Finding the strain along [001] under uniaxial stress that gives ZrHf3O8 (I-42m) a chosen uniaxial stress

This entry seeks the strain along [001] under uniaxial stress at which ZrHf3O8 (I-42m) has a uniaxial stress of 6.093 GPa. A deviation of 0.600 GPa is accepted. The runs use PBEsol in VASP. Only the settings -2, -1, +1 and +2 % are available for runs.

The search starts at +1 %. The value there is 3.002 GPa.

The value so far is too low. It is known that more stretching needs more tensile stress. The next setting is chosen on the side this points to. That setting is +2 %. It gives 5.680 GPa.

This is close enough to the target. No further runs are needed.